The question is at which biaxial strain in the (001) plane the in-plane stress of Ni3PdSi2Ge2 (Pm) reaches −1.6 GPa, within 0.4 GPa. I answered it with calculations using PBE in VASP. Runs were only possible at -2, -1, +1 and +2 %, so the answer is limited to those points.

I began at +2 % and got 3.6 GPa.

So far the result is too high, and more stretching needs more tensile stress. That points to −1 %, and running it gave −1.9 GPa. Close enough: the result is within tolerance, and two runs were needed in total.